We look for the number of layers that brings the band gap of GeS (Pnma) to 1.323 eV, with a tolerance of 0.010 eV. The calculations use rev-vdW-DF2 as implemented in Quantum ESPRESSO. The choice is restricted to the settings 1, 2, 3 and 4 layers, since runs are possible at these values only.

Our first run is at 1 layer and gives 1.586 eV. Next came 2 layers, which gave 1.406 eV. It was chosen because the first run, made at the outermost setting, had produced a value that was too high, leaving only the settings on one side. We are heading in the right direction but are not there yet. A run at 3 layers, further along, gives 1.321 eV. This is close enough to the target of 1.323 eV, within the tolerance, and the search ends after three runs.